Tuning the band gap of HgSe (zinc blende) by thickness of a film with (110) faces

This memo reports a search for the thickness of a film with (110) faces at which HgSe (zinc blende) has a band gap of 0.94 eV, to within 0.06 eV. All runs use HSE06 in VASP. Structures used here had been relaxed beforehand with r2SCAN. Runs are available only at 4.3, 8.7, 13 and 17.4 Å.

First, at 17.4 Å: 0.73 eV. The first run used the setting at one end of the range, and its value came out too low. Only settings on one side remain, so 13 Å is next. It gives 0.96 eV. That is within tolerance of the target, so the search stops here.